**A search of crystals of three elements for a given Debye temperature**

We look for a Debye temperature of 185 K, within 10 K, among 16 crystals of three elements. Each candidate gets its own SevenNet-0 calculation in SevenNet.

For each candidate, the mean nearest-neighbour distance is known from earlier calculations. The table shows these values.

```
candidate	structure	mean nearest-neighbour distance (Å)
ZnCdO2	P-4m2	2.072
Co2RhMo	P3m1	2.547
Rb4ClF3	Pm-3m	3.037
MgCdO2	P-4m2	2.067
Nb4CN3	Cmmm	2.195
TaW2Mo	Heusler	2.781
Ta6CN2	P-31m	2.180
TiNbC2	P4/mmm	2.210
Nb4Co7Ge6	Im-3m	2.482
YbPd3Pt2	Cmmm	2.739
MgTa2O6	P-42_1m	1.939
Fe3Co2Pt	P4/mmm	2.509
NiCuRh	P3m1	2.545
CrMoC2	R-3m	2.114
In2SbP	P3m1	2.654
AlCo3C	Pm-3m	2.015
```

We rely on a trend seen in crystals of three elements. There, the Debye temperature is mostly lower when the mean nearest-neighbour distance is larger. The trend applies only to crystals of three elements.

1. For the first candidate, Nb4CN3, the Debye temperature is 463 K.
2. Above target. We move to a larger mean nearest-neighbour distance and calculate TaW2Mo, at 2.781 Å. This gives 189 K.

Its result meets the target of 185 K. This crystal is the answer.